**Elastic constant C33 across crystals of three elements**

Which of 14 crystals of three elements has an elastic constant C33 of 482.12 GPa, within 20.00 GPa? Candidates are calculated one at a time with PBE in VASP 6.6.1. From earlier runs, the mean nearest-neighbour distance of each candidate is as follows.

| candidate | mean nearest-neighbour distance (Å) |
|---|---|
| Si3Ge2Sn (P3m1) | 2.4508 |
| Mg2AsI (R3m) | 2.6315 |
| CdHg4Te5 (I-4m2) | 2.8781 |
| Si5SnC6 (P3m1) | 1.9044 |
| Sc2CdS4 (I-4) | 2.4713 |
| Al3Sb2P (I-4m2) | 2.5635 |
| GaMoSi (P3_212) | 2.5918 |
| Sc3InN4 (P4/mmm) | 2.2464 |
| MgGa2P2 (P6_3/mmc) | 2.4919 |
| Ta6CN2 (P312) | 2.1710 |
| SiGeSn2 (P3m1) | 2.6140 |
| Fe2PdPt (P4/mmm) | 2.6896 |
| LaGaO3 (R-3c) | 2.0868 |
| TiSi2C3 (I-4m2) | 1.9263 |

Among crystals of three elements, a larger mean nearest-neighbour distance has mostly gone with a lower elastic constant C33 in earlier results, so the choice is made with that in mind.

For LaGaO3, the first candidate, the calculated elastic constant C33 is 279.44 GPa.

Too low. Next is Si5SnC6, which has a smaller mean nearest-neighbour distance (1.9044 Å), giving 485.90 GPa.

Found it. This crystal meets the tolerance after two runs.